The goal is a pressure of 23 GPa for TiB2 (P6/mmm), within 2 GPa. We vary the isotropic strain and calculate with PBE in the unnamed plane-wave code. Calculations are available only at -3, -2.5, -2, -1.5, -1, +0.5, +1, +1.5, +2, +2.5 and +3 %.

A first run at +2 % yields −14 GPa. The current result is too low. It is known that compressing the lattice raises the pressure. The search therefore moves to −1 %, which gives 8 GPa. A straight line through the last two runs reaches the target at about −3.05 %. The nearest available setting is −3 %. It gives 28 GPa. Drawing a straight line through the last two results points to about −2.50 %. At the nearest setting, −2.5 %, the result is 22 GPa. It matches the target of 23 GPa within the tolerance. No further runs are needed.